At which biaxial strain in the (0001) plane does the density of NiAs (NiAs type) reach 7.71 g/cm³, within 0.01 g/cm³? This section answers the question with CHGNet 0.3.0 calculations in the chgnet package. The runs can only be made at the following settings: 0, +0.75, +1.5 and +2.25 %.

A first calculation at +0.75 % yields 7.68 g/cm³. We know that stretching a crystal usually lowers its density. With the current value too low, this points to 0 % as the next setting, which gives 7.72 g/cm³. That is close enough to 7.71 g/cm³, and no further runs are needed.